We want the thickness of a film with (001) faces at which TiO2 (I4_1/amd) has a minimum direct gap of 1.66 eV, with a tolerance of 0.01 eV. Each run is an LDA calculation in CP2K. The structures used here are not relaxed with the same method. They were relaxed earlier with PBE. For this question, the set of allowed settings is fixed: 4.9, 9.7, 14.6 and 19.4 Å.

Starting at 9.7 Å, the calculation gives 1.70 eV. Too high. A single run does not say which way to change the setting, so the next run is at 4.9 Å. It gives 2.01 eV. The direction was wrong, so the next setting is on the other side: 19.4 Å. It gives 1.64 eV. The target lies between the results at 9.7 Å and 19.4 Å. So the next run is at 14.6 Å, which lies between them. It gives 1.66 eV. This is within the tolerance, so the search ends.